The task was to set the biaxial strain in the (001) plane so that ScAs (rock salt) had a Drude plasma energy of 2.49 eV, within 0.02 eV. Calculations with r2SCAN in the unnamed code answered it. We could run the calculations at -2, -1, 0, +1 and +2 % and at no other settings.

At 0 %, the first run gave 2.59 eV. The value lay above the target. One run could not tell us which way to move. At -2 %, we got 2.76 eV.

The linear estimate from the last two runs was about +1.2 %. The nearest setting we could use was +1 %. There the value was 2.48 eV. That fell within the tolerance. No further run was needed.